This search looked for the biaxial strain in the (0001) plane that brought the mean nearest-neighbour distance of Al (hcp) to 2.846 Å, with a tolerance of 0.003 Å, using PBEsol in the unnamed code. The set of settings at which runs could be made was restricted to -1, -0.5, 0, +0.5 and +1 %.

The search began at 0 %, which gave 2.824 Å. At this point the result was too low. It is known that stretching a crystal usually moves its atoms apart. The search therefore moved to +0.5 %, which gave 2.838 Å. From the last two runs, a linear estimate placed the target near +0.79 %. The nearest available setting, +1 %, gave 2.852 Å. The search ended without a setting that met the tolerance. The target of 2.846 Å lay between the results for the neighbouring settings +0.5 % and +1 %, but neither was close enough. The closer of the two was +1 %, with 2.852 Å. A straight line between the two results reached the target at about +0.79 %.